The strain along [010] under uniaxial stress is varied for TiSi (Pnma). The aim is a volume per atom of 14.312 Å³, with a tolerance of 0.009 Å³. GPAW computes each run with LDA. Only the following settings can be computed: -1, 0, +1 and +2 %.

At 0 %, the first run yields 14.188 Å³.

The value so far is too low. We know that stretching a crystal usually gives it more volume. The next setting is therefore +2 %. It gives 14.308 Å³. That lies within the tolerance. The search took two runs.